### Biaxial strain in the (0001) plane and the mean nearest-neighbour distance of BiTeCl (P6_3mc): locating a target value

Find the biaxial strain in the (0001) plane for which the mean nearest-neighbour distance of BiTeCl (P6_3mc) equals 3.008 Å, within 0.001 Å. The calculations use PBE+D3(BJ) and run in VASP. Calculations are available only at 0, +1.5, +3 and +4.5 %.

The first run is at +4.5 %. It gives 3.016 Å. The value so far is too high. We know that stretching a crystal usually moves its atoms apart. So the next setting is +1.5 %, on the side this points to. It gives 2.999 Å.

A straight line through the last two runs reaches the target at about +3.1 %. The nearest setting available is +3 %. It gives 3.008 Å. The result lies within the tolerance. We are done after three runs.

All runs so far are collected in the following table, in order.

```
strain (%)  mean nearest-neighbour distance (Å)
4.5                                       3.016
1.5                                       2.999
3                                         3.008
```